Locating a prescribed formation energy among crystals that contain calcium

Which of 11 crystals that contain calcium has a formation energy of -0.931 eV/atom, to within 0.080 eV/atom? To answer this, candidates are calculated one after another with HSE06, using the unnamed plane-wave code.

Earlier calculations provide the mean nearest-neighbour distance for every candidate, as set out in the following table.

```
candidate           structure  mean nearest-neighbour distance (Å)
Ca2ZnWO6                 I4/m                                 2.02
CaMgGaAgSe4               I-4                                 2.53
CaHf2PbO6                Imm2                                 2.15
CaGeO3                    R-3                                 1.96
BaSr3CaO5                  Cm                                 2.48
CaCuP                P6_3/mmc                                 2.58
CaCuSb               P6_3/mmc                                 2.82
CaLa2MnO6                 R-3                                 2.03
CaCuAs               P6_3/mmc                                 2.66
CaHfF6                  Fm-3m                                 2.04
CaGeO3       cubic perovskite                                 2.02
```

Earlier results for crystals that contain calcium show that those with a larger mean nearest-neighbour distance mostly have a higher formation energy, and this guides the choice of candidates.

The first candidate is CaGeO3 (cubic perovskite), whose formation energy comes out as -2.256 eV/atom. The last result is too low, so a crystal with a larger mean nearest-neighbour distance was taken next: BaSr3CaO5, with a mean nearest-neighbour distance of 2.48 Å. It gave -2.722 eV/atom. The result for BaSr3CaO5 did not follow the rule of thumb and moved away from the target. The mean nearest-neighbour distance is therefore not the sole determinant, and the search continues. Because the result is too low, a candidate with a larger mean nearest-neighbour distance followed, namely CaCuSb with 2.82 Å. The calculated value is -0.812 eV/atom. Because the result is too high, a candidate with a smaller mean nearest-neighbour distance followed, namely CaCuAs with 2.66 Å. The calculated value is -0.945 eV/atom. The result matches the target of -0.931 eV/atom, so this is the crystal that was looked for.